**A crystal with a set minimum direct gap, sought among crystals of four elements**

Among 15 crystals of four elements, we seek one with a minimum direct gap of 1.7 eV (within 0.2 eV). Candidates are calculated singly, with vdW-DF-cx in VASP 6.6.1, until one meets this. Before these calculations, the structures were relaxed with r2SCAN.

The candidates, with their known mean atomic mass, are listed in the following table.

| candidate | mean atomic mass (u) |
|---|---|
| MgSnPb2Te4 (P2/m) | 133.5 |
| AlCd2AgSe4 (I-42m) | 84.4 |
| KLaSn2O6 (P4/mmm) | 51.1 |
| RbNaBeF4 (P6_3) | 27.6 |
| BaSn2PbO6 (P4/mmm) | 67.8 |
| BaSr2Ti3O9 (P4/mmm) | 40.0 |
| Sr3HfGeO7 (I4mm) | 52.2 |
| LaYAl2O6 (Imm2) | 37.8 |
| SrCa2P2O8 (R-3m) | 27.5 |
| LaYAl2O6 (R32) | 37.8 |
| Ca3HfGeO7 (I4mm) | 40.3 |
| CsNaBeF4 (P6_3) | 34.4 |
| Mg2GaIn3O8 (R-3m) | 42.2 |
| Ba3HfGeO7 (I4mm) | 64.6 |
| Sc3Al2GaN6 (Amm2) | 28.5 |

Since earlier results for crystals of four elements show the minimum direct gap mostly to be smaller when the mean atomic mass is higher, the candidates are chosen with this in mind.

The first candidate is SrCa2P2O8, whose minimum direct gap comes out as 5.5 eV.

That is too high, so the next candidate is a crystal with a higher mean atomic mass: AlCd2AgSe4, whose mean atomic mass is 84.4 u. It gives 0.7 eV.

From the last two results, a straight line suggests a mean atomic mass of about 72.5 u. The remaining candidate closest to this is BaSn2PbO6 (67.8 u), giving 1.8 eV.

This is the crystal that was sought, so the search stops after three runs.